## Selecting from crystals of three elements by electronic permittivity

The aim is to find, among 12 crystals of three elements, one with an electronic permittivity of 2.8 (tolerance 0.3). Candidates are calculated one by one using PBEsol in the unnamed code. The table below lists the band gap of each candidate, taken from earlier calculations.

```
candidate,band gap (eV)
Ge2N2O (Cmc2_1),2.757
Ca3MgC8 (Immm),1.653
LiTaO3 (cubic perovskite),2.341
CaSnF6 (Fm-3m),5.648
YCuO2 (P6_3/mmc),2.641
SrCd2F6 (P-3m1),3.643
Si3SnO8 (C2/m),3.355
ZnSiO3 (Imm2),2.538
ScInN2 (Pmmn),1.734
MoPb2O5 (C2/m),2.680
CaIn2Te4 (I-4),1.098
Si5GeN8 (R-3m),2.373
```

The choice was guided by earlier results for crystals of three elements: where the band gap is larger, the electronic permittivity is mostly lower.

1. A first calculation for Ge2N2O returns 4.2.
2. Too high. Moving to a larger band gap, the search takes Si3SnO8, at 3.355 eV, which returns 3.8.
3. With the result too high, the next choice is SrCd2F6, which has a larger band gap (3.643 eV). The calculation gives 2.7.

The search ends with this crystal, whose result is within the tolerance.